I am looking for a crystal among 12 crystals of space group Im-3m that contain nickel whose formation energy is -0.457 eV/atom, give or take 0.100 eV/atom. Each candidate is calculated separately with PBE+U in VASP 6.6.1. The mean atomic mass is already known for every candidate and is listed below.

| candidate | mean atomic mass (u) |
|---|---|
| Gd4Ga6In6Ni | 105.59 |
| Ni3AsF12 | 29.94 |
| Ni3SbF12 | 32.86 |
| Eu3Ni6Au2 | 109.27 |
| Ni3PF12 | 27.19 |
| Cs4Co3NiF12 | 49.76 |
| Eu3Ga2Ni6 | 86.13 |
| K4CoNi3F12 | 30.97 |
| Cs4Fe3NiF12 | 49.29 |
| Ni3BiF12 | 38.31 |
| Ni3NF12 | 26.13 |
| Gd3Al2Ni6 | 79.81 |

My choice follows a trend from earlier results for crystals of space group Im-3m that contain nickel: a higher mean atomic mass mostly means a higher formation energy.

For Cs4Fe3NiF12, the first candidate, I get -2.702 eV/atom. Below the target, so next comes Eu3Ni6Au2, whose mean atomic mass is higher at 109.27 u. It gives -0.170 eV/atom. From the last two runs, a straight line reaches the target at a mean atomic mass of about 102.47 u. I took Gd4Ga6In6Ni (105.59 u), the nearest one left, and got -0.435 eV/atom. This is the crystal I was looking for, so the search ends here.